# Finding the strain along [11-20] under uniaxial stress at which SiTe2 (CdI2 type) reaches a target Fermi velocity

We look for the strain along [11-20] under uniaxial stress at which SiTe2 (CdI2 type) has a Fermi velocity of 5.17 ×10⁵ m/s. A difference of 0.01 ×10⁵ m/s is allowed. The runs use LDA in FLEUR. The atomic positions and cells had been relaxed with r2SCAN+D3(BJ) before these runs. The choice is limited to -2, -1, 0, +1 and +2 %. A run at a setting in between is not possible.

The first run, at 0 %, gives 5.29 ×10⁵ m/s.

The value is too high. We do not yet know the direction, so a second run is made at +2 %. The result is 5.17 ×10⁵ m/s. The value matches 5.17 ×10⁵ m/s within the tolerance, and no further run is needed.